**Screening crystals of three elements for a given maximum zone-centre phonon frequency without LO shift**

Using MACE-MPA-0 in MACE, calculate the maximum zone-centre phonon frequency without LO shift of 9 crystals of three elements one by one until one comes to 262.0 cm⁻¹ within 5.0 cm⁻¹.

Candidates with their known mean atomic mass:

| candidate | structure | mean atomic mass (u) |
|---|---|---|
| Al5As4P | I-4m2 | 47 |
| ScInO3 | R-3c | 42 |
| Ni3RuSi4 | Pm | 49 |
| Al6Cu2Ru | I4/mmm | 43 |
| ZnBeS2 | P-6m2 | 35 |
| InCo2Ni | Cmmm | 73 |
| TiVSi4 | P2/c | 35 |
| Ta4Al11Rh | C222 | 70 |
| InCd2O | Cmcm | 89 |

Past results for crystals of three elements: where the mean atomic mass is higher, the maximum zone-centre phonon frequency without LO shift is mostly lower. Choosing candidates on that basis. First candidate: Al5As4P, maximum zone-centre phonon frequency without LO shift 403.7 cm⁻¹. Going to a higher mean atomic mass because the value is too high: InCo2Ni, mean atomic mass 73 u, result 262.6 cm⁻¹. This crystal meets the target of 262.0 cm⁻¹. Search ended after two runs.